Tuning the mean nearest-neighbour distance of B6AsN5 (Cm) by pressure

The aim is to find the pressure that gives B6AsN5 (Cm) a mean nearest-neighbour distance of 1.592 Å, to within 0.001 Å. Runs with r2SCAN in VASP 6.6.1 settle the question. Runs are available only at the following settings: 0, 4, 8 and 12 GPa.

The first calculation is done at 0 GPa and comes out at 1.608 Å. At this point the value is too high. We know that pressure usually brings the atoms closer together. Following that, the next choice is 8 GPa, and the result is 1.597 Å. A straight line through the last two runs reaches the target at about 11.6 GPa. The nearest available setting is 12 GPa, which gives 1.592 Å. This result is close enough to the target of 1.592 Å, and the search stops after three runs.